## Selecting by electron affinity from a set of films that contain lead

The task is to find, among 9 films that contain lead, one whose electron affinity is 3.502 eV to within 0.040 eV. Each candidate is calculated in turn with SCAN in VASP. These calculations start from structures that had already been relaxed with PBE.

We start from known values. The band gap of each candidate has been calculated before, and the table shows the results.

```
candidate        crystal structure                     film  band gap (eV)
Pb4SeS3(10-10)                R-3m                    6.2 Å          0.501
PbS(110)                 rock salt                    4.2 Å          2.007
PbSe(001)                rock salt                   12.4 Å          1.251
PbSnS2(11-20)                 R-3m                    8.4 Å          1.313
SnPbSe2(100)                P4/nmm                    4.3 Å          1.515
PbCO3(010)                    Pnma                    7.9 Å          3.905
Pb2SeS(11-20)                 R-3m                   10.8 Å          0.260
Ge2PbTe3(11-20)                  –  13 Å, Pb at the surface          0.497
Sn4PbTe5(110)               I4/mmm                    9.7 Å          0.400
```

Since earlier results for films that contain lead show the electron affinity mostly falling as the band gap rises, we choose candidates with this in mind. For the first candidate, PbS(110), we obtain an electron affinity of 3.062 eV. The result is below the target. The next candidate should have a smaller band gap, so we take PbSe(001) (1.251 eV) and obtain 3.482 eV. This crystal meets the requirement, and we stop here after two runs.